### Choice of biaxial strain in the (001) plane to reach a specified maximum zone-centre phonon frequency without LO shift for AlInPt (half-Heusler)

The aim is to find the biaxial strain in the (001) plane at which the maximum zone-centre phonon frequency without LO shift of AlInPt (half-Heusler) reaches 228.7 cm⁻¹, to within 1.0 cm⁻¹. This is answered with PBEsol calculations in VASP 6.6.1. Calculations can be run only at the following settings: 0, +1.2, +2.4 and +3.6 %.

A first calculation at 0 % returns 220.2 cm⁻¹.

The first run was made at one end of the range of settings, and its value came out too low. Only settings on one side of it therefore remain, so +2.4 % was run next, giving 237.3 cm⁻¹.

A straight line through the last two runs reaches the target at about +1.2 %. The nearest available setting is +1.2 %, which gives 228.5 cm⁻¹.

This falls within tolerance, so the search is complete after three runs.